The aim is to find the pressure at which the density of GaN (wurtzite) reaches 6.25 g/cm³, within 0.03 g/cm³. Calculations with PBEsol in the unnamed plane-wave code are used to answer this. Calculations are available only at the settings -2, 0, 0.9, 2.1, 4.5, 9, 15, 22.5 and 30 GPa.

A first calculation at 22.5 GPa gives a value of 6.73 g/cm³.

It is established that pressure raises the density. Since the value so far is too high, the search moved to 2.1 GPa, where the calculation gave 6.18 g/cm³.

The last two results, joined by a straight line, point to about 4.70 GPa. Since the nearest available setting is 4.5 GPa, the next run is made there. It gives 6.25 g/cm³.

Since this value is within the tolerance of the target value, no further runs are needed.